### Crystals that contain gallium: locating a crystal with a chosen formation energy

This search covers 9 crystals that contain gallium. We seek a formation energy of -0.13 eV/atom within 0.02 eV/atom. Each candidate is calculated in turn with WC in SIESTA 5.4.2.

Earlier calculations provide the following values of volume per atom.

\begin{tabular}{lrr}
\hline
candidate & structure & volume per atom (Å³) \\
\hline
Al2GaP2N & P3m1 & 17.1 \\
Ga5Sb4As & R3m & 28.0 \\
Ga4AsP3 & Pm & 21.1 \\
Al2Ga3InAs6 & P3m1 & 24.1 \\
GaIn3As4 & P-43m & 27.3 \\
GaIn3Bi4 & P-43m & 36.9 \\
ZnGa6SiN8 & Pm & 11.2 \\
GaInSbAs & R3m & 29.2 \\
AlGaAsP & Pmc2\_1 & 21.9 \\
\hline
\end{tabular}

In earlier results for crystals that contain gallium, a higher formation energy mostly comes with a larger volume per atom. Candidates are chosen with this in mind.

1. First, Ga4AsP3: the formation energy is -0.37 eV/atom.
2. Below the target, the search moves to a larger volume per atom and takes Ga5Sb4As (28.0 Å³). This gives -0.14 eV/atom.

It meets the target within the tolerance. The search ends after two runs.